We searched 11 crystals that contain phosphorus for a band gap on the k-point mesh of 1.0 eV (tolerance 0.1 eV), calculating one candidate after another with PBE+U in VASP. A gap below 0.1 eV counts as zero.

Known values of the mean atomic mass for the candidates are as follows.

| candidate | structure | mean atomic mass (u) |
|---|---|---|
| Eu2Ni12As4P3 | P-6 | 66.71 |
| MnP2O7 | P2_1 | 22.89 |
| Gd2Ni7P4 | Pmn2_1 | 65.33 |
| SrV2P2O10 | Fdd2 | 27.43 |
| GdTmMo12P7 | P-6 | 80.69 |
| Mn3CoP4O16 | Pm | 25.15 |
| Fe3CoP4O16 | Pm | 25.26 |
| VP3O9 | Cc | 22.14 |
| K2CoP2O7 | P-42_1m | 25.92 |
| Gd2AgSiP | Cmc2_1 | 96.29 |
| Ca2CrPO6 | Cmc2_1 | 25.91 |

The choice is guided by earlier results for crystals that contain phosphorus: in these, a higher mean atomic mass usually comes with a smaller band gap on the k-point mesh.

First up is Mn3CoP4O16: its band gap on the k-point mesh comes out at 0.8 eV. That is too low, so next is a crystal with a lower mean atomic mass: VP3O9, at 22.14 u. It gives 2.3 eV. The value is too high, so the next candidate, MnP2O7, has a higher mean atomic mass (22.89 u). It yields 0.9 eV. The search ends with MnP2O7, which gives 0.9 eV, after three runs in all.